The task is to locate the biaxial strain in the (0001) plane at which WMoN2 (P3m1) reaches a volume per atom of 9.968 Å³, with a tolerance of 0.020 Å³. Calculations were done with PBE in VASP. Only the following settings can be checked: -2.4, -1.6, -0.8 and 0 %.

A first calculation at 0 % returns 10.210 Å³.
So far the value is too high, and stretching a crystal usually gives it more volume. On that basis −1.6 % is next. Outcome: 9.976 Å³.
That is within tolerance of the target, so the search stops here.